Aim: find the biaxial strain in the (010) plane at which TiRuO4 (P2_1/c) has a maximum atomic spin moment of 0.35 μB, within 0.01 μB. Method: PBE, run in VASP. The available settings are 0, +1, +2 and +3 %, and no others.

The first run, at 0 %, gives 0.47 μB. Since the first run sat at the edge of the available settings and its value was too high, the remaining settings all lie on one side. Of these, +2 % is tried next and gives 0.39 μB. On a linear estimate the target lies at about +3.0 %. The nearest setting that can be used is +3 %. It gives 0.35 μB. This is close enough, and the search ends.